**Finding a crystal with a set maximum zone-centre phonon frequency without LO shift among crystals of three elements**

We search 12 crystals of three elements for a maximum zone-centre phonon frequency without LO shift of 289.9 cm⁻¹ within 10.0 cm⁻¹, calculating each candidate separately with PET-OMat-S in UPET 0.3.1. The following table lists the bulk modulus for each candidate, taken from earlier calculations.

| candidate | bulk modulus (GPa) |
|---|---|
| ScInS2 (P6_3/mmc) | 47.88 |
| Zr4NbN5 (Immm) | 249.22 |
| Sn6SbAs3 (R-3m) | 34.01 |
| Ti3MoSi4 (Pmmm) | 143.44 |
| Ni3Cu3Sb2 (Pmm2) | 132.14 |
| VCoSi2 (Pmmm) | 181.37 |
| MnPtTe2 (P-3m1) | 80.06 |
| Ni4PdSi10 (Immm) | 144.02 |
| LaGaAu (P6_3/mmc) | 66.06 |
| AlGa7Ag4 (Amm2) | 64.27 |
| MnNi2Pt (R-3m) | 154.70 |
| Ti3TaSi4 (Pmmm) | 140.72 |

In earlier results, crystals of three elements whose bulk modulus is higher mostly show a maximum zone-centre phonon frequency without LO shift that is higher. The choice of candidates relies on this.

1. First, we calculate Sn6SbAs3 and obtain 118.3 cm⁻¹.
2. That is too low, so the next candidate has a higher bulk modulus: Ni3Cu3Sb2, at 132.14 GPa. It gives 227.9 cm⁻¹.
3. A straight line through the last two results puts the target at a bulk modulus of about 187.65 GPa. Among the remaining candidates, VCoSi2 comes nearest (181.37 GPa), and it gives 397.3 cm⁻¹.
4. From a straight line through the last two points, the target lies at a bulk modulus near 150.16 GPa. The nearest remaining crystal, MnNi2Pt at 154.70 GPa, returns 283.5 cm⁻¹.

With this result inside the tolerance, the search is complete.